## Screening of crystals of space group Fm-3m that contain fluorine for a target Debye temperature

Calculations with PET-MAD-S 1.6 in UPET are used to find, among 12 crystals of space group Fm-3m that contain fluorine, one with a Debye temperature of 379 K within 10 K. Each calculation treats a single candidate. The mean atomic mass of each candidate is already known and is listed in the following table.

| candidate | mean atomic mass (u) |
|---|---|
| Cs2SnF6 | 55.39 |
| CaSiF6 | 22.77 |
| Mg2CuAuF6 | 42.31 |
| RbKCd2F6 | 46.34 |
| K2CaMgF6 | 25.66 |
| CsKMg2F6 | 33.46 |
| Cs2SeBrF6 | 53.87 |
| K2MgZnF6 | 28.19 |
| Cs2MgZnF6 | 46.95 |
| In2SnF6 | 51.37 |
| Cs2SrPbF6 | 67.46 |
| Cs2CdPbF6 | 69.94 |

Among crystals of space group Fm-3m that contain fluorine, a higher mean atomic mass has mostly gone with a lower Debye temperature in earlier results, and the choice is made accordingly. For CaSiF6, the first candidate, the calculation gives 454 K. Being above the target, the result points to a crystal with a higher mean atomic mass. For CsKMg2F6, with 33.46 u, the calculation gives 470 K. Contrary to expectation, the calculation for CsKMg2F6 moves the result away from the target. The mean atomic mass is therefore not decisive by itself. The search is continued. Being above the target, the result points to a crystal with a higher mean atomic mass. For RbKCd2F6, with 46.34 u, the calculation gives 311 K. By a linear estimate, the target corresponds to a mean atomic mass of about 40.83 u. The candidate nearest to this, Mg2CuAuF6 at 42.31 u, yields 374 K. The crystal thus meets the target of 379 K, and no further candidate is examined.